The aim is to find the share of Ge replaced by Sn at which the formation energy of SiGe (Pm) reaches 0.17 eV/atom, to within 0.01 eV/atom. This is determined from calculations with PBE in VASP. Runs can be carried out at 0, 25, 50, 75 and 100 %, and nowhere in between.

A first run at 25 % yields 0.07 eV/atom. The result falls short of the target, and a second point is needed to see which way to go. At 75 % the value is 0.12 eV/atom.

Still short of the target, though in the right direction. Going further, to 100 %, gives 0.17 eV/atom. This meets the target within the tolerance, so the search is complete after three runs.